# Searching among crystals of space group R3m that contain selenium for a chosen mean nearest-neighbour distance

There are 10 crystals of space group R3m that contain selenium to choose from, and the target is a mean nearest-neighbour distance of 2.545 Å, within 0.010 Å. Each candidate gets its own PBE+D3(BJ) calculation in the unnamed code. Each candidate comes with a known mean atomic mass, shown in the following table.

```
candidate,mean atomic mass (u)
Li2Ga2TeSe3,64.73
Mo2TeSeS2,77.10
Al2TeSe,65.13
In2TeSe,109.05
ScSb3Te2Se,106.34
WTeSe,130.14
GaBiTeSe2,112.85
Ga2Tl2TeSe3,114.09
Bi3AsTe3Se3,132.16
Ga2In2TeSe3,91.70
```

A useful pattern holds for crystals of space group R3m that contain selenium in earlier results: a higher mean atomic mass mostly comes with a larger mean nearest-neighbour distance. Starting with Bi3AsTe3Se3, the calculation gives 2.935 Å. Above the target, then. Next in line is Al2TeSe, chosen for its lower mean atomic mass of 65.13 u, and it gives 2.548 Å. That matches the target of 2.545 Å, so this crystal is the one sought.